We look for the biaxial strain in the (001) plane that brings the density of ZrN (rock salt) to 7.11 g/cm³, allowing a deviation of 0.02 g/cm³. Each run uses r2SCAN in VASP 6.6.1. Calculations can only be carried out at the following settings: 0, +1, +2 and +3 %.

At 0 %, the first calculation gives 7.24 g/cm³.

The value so far is too high. Since stretching a crystal usually lowers its density, the next setting to try is +1 %, which gives 7.12 g/cm³. This meets the target of 7.11 g/cm³ within the tolerance, and the search ends.